**Matching a required transverse speed of sound within crystals of space group P3m1**

The transverse speed of sound of 15 crystals of space group P3m1 is calculated one candidate at a time, with PET-OMat-S in UPET, until one reaches 2.4 km/s within 0.1 km/s. Known mean atomic mass of the candidates:

| candidate | mean atomic mass (u) |
|---|---|
| Zn3Cd3SeS5 | 64.4 |
| TiMoGe | 72.1 |
| MgCdAsCl | 61.8 |
| GaInAsP | 72.6 |
| Si5Ge7 | 54.1 |
| AlWN2 | 59.7 |
| TiAlInP3 | 47.1 |
| Ga5BAs6 | 67.4 |
| GeSn3C2 | 75.5 |
| Zn2BeSeS2 | 47.1 |
| Al5InP6 | 36.3 |
| NiPtIr2 | 159.6 |
| AlGaInP3 | 50.7 |
| Pb3TeSeS | 143.4 |
| ZrNb2MoN4 | 53.6 |

Within crystals of space group P3m1, earlier results show mean atomic mass and transverse speed of sound mostly moving in opposite directions, a higher mean atomic mass with a lower transverse speed of sound. This guides the search.

First candidate: AlGaInP3. Its transverse speed of sound comes out as 3.3 km/s.

Too high. Next is a crystal with a higher mean atomic mass: GaInAsP, at 72.6 u. It gives 2.6 km/s.

Following a linear estimate, the target should lie at a mean atomic mass of about 78.9 u. No remaining crystal is closer to this than GeSn3C2, at 75.5 u. Its result is 2.4 km/s.

The result is within the tolerance. This crystal is the one sought, found after three runs.